The pressure at which the change in volume per atom of Al2InP3 (P3m1) equals −4.26 % within 0.30 % is sought. Calculations are carried out with PBE+D3(BJ) in GPAW. Only the settings 2, 4, 6 and 8 GPa are available for runs.

At 8 GPa, a value of −8.03 % is obtained in the first run. Because the first run was placed at the end of the available range and its value was too low, the search is restricted to the settings on one side. The next run uses 6 GPa, and −6.32 % is obtained. The last two runs are joined by a straight line, which meets the target at roughly 3.6 GPa. A run at 4 GPa, the nearest available setting, yields −4.44 %. The search therefore ends, the target of −4.26 % having been reached within the tolerance after three runs.